# Search over share of O replaced by S for a target lattice parameter c in Ge2SnO6 (C2)

For Ge2SnO6 (C2), the share of O replaced by S was sought at which the lattice parameter c equals 5.83 Å to within 0.06 Å, using VASP with r2SCAN. Calculations are available only at 0, 33.3, 66.7, 83.3 and 100 %.

The search was started at 66.7 %, where a value of 6.77 Å was obtained. A value above the target was obtained, and one run alone gives no direction, so 83.3 % was tried next, with the result 6.92 Å. The step was in the wrong direction. A run at 0 %, on the other side, resulted in 5.86 Å. This lies within the tolerance, and the search was completed.